Adjusting the strain along [0001] under uniaxial stress to set the lattice thermal conductivity at 300 K of SiC (wurtzite)

We determine, through calculations with PBEsol in VASP 6.6.1, the strain along [0001] under uniaxial stress at which the lattice thermal conductivity at 300 K of SiC (wurtzite) equals 530.98 W/(m K) within 7.00 W/(m K). Because the runs could be performed only at -2.4, -1.2, 0, +1.2 and +2.4 %, the search for the wanted value is restricted to these settings.

The search opens with a run at +1.2 %, which gives 449.17 W/(m K).

The result lies below the target, and with only one run the direction is unknown, so a second run follows at 0 %, giving 489.07 W/(m K).

The straight line through the two latest points crosses the target at about -1.3 %, and the nearest available setting, -1.2 %, yields 530.36 W/(m K).

With 530.36 W/(m K) at -1.2 %, the target of 530.98 W/(m K) is met, and the search ends after three runs.